Which of 12 crystals of four elements has an effective hole mass of 0.629 mₑ within 0.070 mₑ? Candidates calculated in turn with mBJ using VASP. Crystal structures were relaxed with r2SCAN before these calculations. Candidates with their band gap, as calculated before:

\begin{tabular}{lrr}
\hline
candidate & structure & band gap (eV) \\
\hline
ZrHfSn2O8 & P-1 & 4.18 \\
YSc2Al3N6 & Amm2 & 1.80 \\
BeAl2SiAs4 & I-42m & 1.87 \\
ScAl3In4N8 & Pm & 1.97 \\
Mg2SiGeO6 & R3 & 6.80 \\
MgZn5Cd2O8 & Pm & 2.16 \\
Li8GeSnO8 & Amm2 & 5.19 \\
ZrHfSn2O8 & P2\_1 & 4.17 \\
Sc3AlGaN5 & I4mm & 1.34 \\
SrTiAl2O6 & R32 & 2.24 \\
CaAu2SiS4 & I222 & 1.79 \\
ZrSnPb2O6 & Fm-3m & 3.70 \\
\hline
\end{tabular}

For crystals of four elements, earlier results give a trend: where the band gap is larger, the effective hole mass is mostly larger. The choice of candidates follows this.

1. Start with SrTiAl2O6: 1.541 mₑ.
2. Above target, so smaller band gap next: Sc3AlGaN5, band gap 1.34 eV, gives 0.406 mₑ.
3. From the last two results, linearly, target at band gap ≈ 1.52 eV. CaAu2SiS4 comes closest with 1.79 eV and gives 0.588 mₑ.

This crystal fits. No further candidates checked.